**Selecting from crystals of space group Pmn2_1 that contain oxygen by minimum direct gap**

Using HSE06 in VASP, we calculate the minimum direct gap of 9 crystals of space group Pmn2_1 that contain oxygen one by one until a value of 3.7 eV, within 0.1 eV, is found. Prior to these calculations, the structures were relaxed with PBEsol.

Each candidate's mean atomic mass is available beforehand and is shown below.

| candidate | mean atomic mass (u) |
|---|---|
| HfTiO4 | 48 |
| ScNbO4 | 34 |
| AlHO2 | 15 |
| HgSO4 | 49 |
| ZrTiO4 | 34 |
| InHO2 | 37 |
| Li3VO4 | 17 |
| Li2AlGaO4 | 22 |
| GaHO2 | 26 |

Earlier results for crystals of space group Pmn2_1 that contain oxygen show a tendency for the minimum direct gap to be smaller when the mean atomic mass is higher. This is used to guide the selection. A first calculation for AlHO2 yields 8.0 eV. This is too high, so a crystal with a higher mean atomic mass comes next: HgSO4, whose mean atomic mass is 49 u. It gives 3.8 eV. The search thus ends with this crystal, which meets the target within the tolerance.